Memo: share of S replaced by Te needed to reach a target gap between filled and empty levels for AlAgS2 (P3m1)

Question: at which share of S replaced by Te does the gap between filled and empty levels of AlAgS2 (P3m1) reach 1.940 eV, within 0.020 eV? Calculations with r2SCAN in the unnamed plane-wave code are used to answer it. Runs are available only at 0, 2.78, 5.56 and 12.5 %.

At 12.5 %, the starting point, the result is 1.502 eV. The first run used the setting at one end of the range, and its value came out too low. Only settings on one side remain, so 5.56 % is next. It gives 1.867 eV.

The trend is right but the step was too small, so 0 % was tried next, giving 2.315 eV. Since the results at 0 % and 5.56 % bracket the target, the next run is at 2.78 %, which lies between them. Result: 1.928 eV. The result meets the target (1.940 eV) within tolerance. Search complete.